The target is a band gap of 0.947 eV for Mg2ZnO3 (P-3m1). A deviation of up to 0.200 eV is acceptable. We change the share of Mg replaced by Cd and calculate with PBEsol in Quantum ESPRESSO. Keep in mind that only a few settings are available. They are 0, 25, 50, 75 and 100 %.

Our starting point is 100 %. There the calculation gives 0.000 eV.

A result that is too low at the outermost setting leaves only one direction open. The subsequent run therefore used 50 %, for which the value was 1.071 eV.

This value lies within the tolerance. The search ends after two runs.

Interpolating between our results gives a more precise estimate. The value 0.947 eV would be reached at roughly 55.8 %.